A maximum zone-centre phonon frequency without LO shift of 216.01 cm⁻¹, to within 7.00 cm⁻¹, is sought among 10 crystals that contain aluminium. One candidate at a time is calculated with EAM in LAMMPS. In the following table, the volume per atom known from earlier calculations is shown for each candidate.

<table>
<tr><th>candidate</th><th>structure</th><th>volume per atom (Å³)</th></tr>
<tr><td>Al2CoNi</td><td>P4/mmm</td><td>11.52</td></tr>
<tr><td>Al4CuPt3</td><td>R3</td><td>14.89</td></tr>
<tr><td>Al5Co</td><td>R-3c</td><td>14.60</td></tr>
<tr><td>AlCuAgPt</td><td>F-43m</td><td>14.76</td></tr>
<tr><td>Al6CuPt</td><td>P4/mmm</td><td>15.23</td></tr>
<tr><td>Al7Ni</td><td>C2/m</td><td>15.21</td></tr>
<tr><td>AlCuAu2</td><td>I-4m2</td><td>15.69</td></tr>
<tr><td>Al2Pd</td><td>antifluorite</td><td>18.46</td></tr>
<tr><td>Al6Ag</td><td>R-3</td><td>16.66</td></tr>
<tr><td>AlPtMo6</td><td>Pm-3</td><td>16.23</td></tr>
</table>

The choice is guided by earlier results for crystals that contain aluminium, in which the maximum zone-centre phonon frequency without LO shift is mostly lower where the volume per atom is larger.

The search is begun with Al7Ni, for which 389.89 cm⁻¹ is obtained. As the value lies above the target, Al2Pd is selected, having a larger volume per atom of 18.46 Å³. It gives 209.91 cm⁻¹. The search is ended here, since this crystal is the one sought. It was found after two runs.